We determine the pressure at which GaAl3N4 (Pm-3m) has a minimum direct gap of 2.25 eV. The tolerance is 0.02 eV. Calculations use PBEsol as implemented in VASP. Calculations are available only at 0, 3, 6, 9 and 12 GPa.

Our first run uses 3 GPa and returns 2.06 eV. The result lies below the target. A second run at 9 GPa is needed to find the direction. It yields 2.24 eV. The target, 2.25 eV, is thus met within the tolerance. In total the search took two runs.